# Tuning the density of Si3Sn (P-4m2) by biaxial strain in the (001) plane

At which biaxial strain in the (001) plane does the density of Si3Sn (P-4m2) come to 3.53 g/cm³, to within 0.01 g/cm³? Calculations with PBE in CP2K are used to find out. Settings other than -3, -1.5, 0, +1.5 and +3 % cannot be run.

The first run, at 0 %, gives 3.51 g/cm³.

The current result is too low. Since stretching a crystal usually lowers its density, the next run uses -1.5 %, on the side this indicates. It gives 3.57 g/cm³. No setting satisfies the tolerance. The neighbouring settings -1.5 % and 0 % bracket the target of 3.53 g/cm³, and of these 0 % comes closest, with 3.51 g/cm³. Interpolating linearly between them places 3.53 g/cm³ at about -0.5 %.